## Selecting from crystals of space group P3m1 that contain sulfur by elastic constant C12

Among 9 crystals of space group P3m1 that contain sulfur, we seek an elastic constant C12 of 48 GPa, allowing a deviation of 1 GPa. Calculations with SevenNet-l3i5 in SevenNet proceed one candidate at a time.

The starting point is the mean nearest-neighbour distance of each candidate, which earlier calculations supply as follows.

```
candidate   mean nearest-neighbour distance (Å)
Mg2Cu2SeS3                                 2.33
Zn2Cd2SeS3                                 2.45
ZnCuS2                                     2.30
Zn2CdHgS4                                  2.44
Cd4SeS3                                    2.59
Zn6TeS5                                    2.38
Zn4SeS3                                    2.38
MnCd4S5                                    2.52
Hg4SeS3                                    2.62
```

The choice of the next candidate follows a trend seen in earlier results for crystals of space group P3m1 that contain sulfur: a larger mean nearest-neighbour distance mostly comes with a lower elastic constant C12. The search starts with Zn6TeS5. Its elastic constant C12 is 50 GPa. The value lies above the target. We therefore choose Zn2CdHgS4, with a larger mean nearest-neighbour distance of 2.44 Å, and obtain 47 GPa. With this crystal the search reaches its goal. It takes two runs in all.